We look for the pressure at which NaBr (rock salt) has a band gap of 5.2 eV, within 0.1 eV, and run rSCAN calculations in Quantum ESPRESSO 7.5 to find it. The crystal structures used here are relaxed beforehand with r2SCAN. The workflow accepts only 0, 1.5, 3 and 6 GPa as settings, so the answer has to come from this list.

At 0 GPa, the first calculation yields 4.8 eV. We begin at the edge of the range and get a value that is too low. This leaves one direction open, so we continue with 3 GPa and obtain 5.2 eV. With this result inside the tolerance, the search is complete.